At which biaxial strain in the (100) plane does the volume per atom of Co3Pt2Si10 (I4/mmm) reach 14.096 Å³, within 0.010 Å³? Calculations with PET-OMat-S in UPET should answer this. Calculations can be done at -1.5, -1, -0.5 and 0 % and at no other setting.

Run one is at −0.5 % and yields 14.008 Å³. We are too low at the moment. Since stretching a crystal usually gives it more volume, 0 % is the sensible next step. It comes out at 14.093 Å³. That is within the tolerance, so the search stops here.